We want to find the share of N replaced by C at which TiNb3N4 (Imm2) has a density of states near the Fermi level of 0.50 states/eV per atom, to within 0.01 states/eV per atom. The calculations are done with r2SCAN in the unnamed plane-wave code. In this protocol, the allowed settings are fixed to 0, 5, 12.5 and 25 %. Intermediate settings cannot be run.

We begin with 0 %, which yields 0.37 states/eV per atom. We started at the edge of the range of settings, and the value obtained there falls short of the target. This leaves only one side open. The second step therefore takes 5 %, and the calculation returns 0.40 states/eV per atom.

A straight line through the two latest points gives about 21.7 %. We run the nearest available setting, 25 %, and get 0.49 states/eV per atom. With this, the target of 0.50 states/eV per atom is met within the tolerance, and the search stops.